We look among 11 crystals of space group C2/m that contain oxygen for a density of 9.945 g/cm³ within 0.200 g/cm³, calculating one candidate after another with MACE-MPA-0 in MACE.

Already available for all candidates is the mean atomic mass:

```
candidate  mean atomic mass (u)
Y2Ti2O7                      35
ZnCd5O6                      60
Li7InO4                      19
Cd3CuO4                      58
La4CoPdO8                    61
V2Cd2O7                      40
Ba2TiRuO6                    52
MgFeS2O8                     23
Hf4SnO10                     66
Na7LiO4                      19
NaCu7O4                      44
```

In earlier results for crystals of space group C2/m that contain oxygen, mean atomic masses and densities mostly rise together, a higher mean atomic mass going with a higher density. This guides the choice.

For Cd3CuO4, tried first, the density comes out at 7.545 g/cm³. Too low, hence Hf4SnO10, with mean atomic mass 66 u, which is higher. It gives 10.035 g/cm³. This crystal is therefore the answer, found after two runs.